The task is to find the pressure at which ZnAu (CsCl type) has a Drude plasma energy of 9.82 eV, to within 0.02 eV, using calculations with PBEsol in Quantum ESPRESSO. The calculations in this exercise can only be run at the following settings: 0, 5, 10 and 15 GPa.

A first run at 0 GPa gives a value of 9.50 eV. Run one took an extreme setting and fell short. Settings on one side are all that is left. Trying 10 GPa gives 9.72 eV. A straight line through the last two runs reaches the target at about 14.5 GPa. The nearest available setting is 15 GPa, and it gives 9.81 eV. Since the value now falls within the tolerance, no further runs are needed, and the search finishes after three runs.